Among 12 crystals that contain germanium, we search for one with a linear thermal expansion coefficient at 300 K of 13.1 ×10⁻⁶/K within 0.5 ×10⁻⁶/K, calculating each candidate separately with PET-OMAD-S in UPET 0.3.1. The table below lists the bulk modulus of every candidate, taken from earlier calculations.

```
candidate,bulk modulus (GPa)
Ge3PbO8 (Immm),189.74
ZnGeO3 (R-3),180.48
MgZnGe2O6 (R3),174.64
Hf4SiGe3S4 (I-42m),131.97
HfNiGe (half-Heusler),146.22
SrCd2Ge2 (I4/mmm),49.59
TiPdGe (half-Heusler),138.44
BaAlGeH (P3m1),46.94
Si7Ge (Amm2),85.02
Li4Al4SiGe3 (P-43m),58.85
GeSnSeS (R3m),45.60
MgGeSe3 (R-3),60.91
```

The next candidate was chosen using a trend from earlier results for crystals that contain germanium: a higher bulk modulus mostly goes with a smaller linear thermal expansion coefficient at 300 K.

1. The first candidate is BaAlGeH, and its linear thermal expansion coefficient at 300 K comes out as 15.2 ×10⁻⁶/K.
2. Too high, so a crystal with a higher bulk modulus is tried: Li4Al4SiGe3, at 58.85 GPa, which gives 13.4 ×10⁻⁶/K.

The search stopped here, since this crystal gives the required value within the tolerance.